Goal: the biaxial strain in the (11-20) plane at which the maximum zone-centre phonon frequency without LO shift of Mg2TeS (P3m1) reaches 327.67 cm⁻¹, within 1.00 cm⁻¹. Calculations with PBE in VASP answer this. At present, runs can be done only at -2.4, -1.2, 0, +1.2 and +2.4 %.

Run 1 at +2.4 % gives 318.46 cm⁻¹. Since the first run, at an extreme setting, came out too low, settings on only one side are left. Next: +1.2 %, giving 327.01 cm⁻¹. This is close enough to the target, and the search ends after two runs.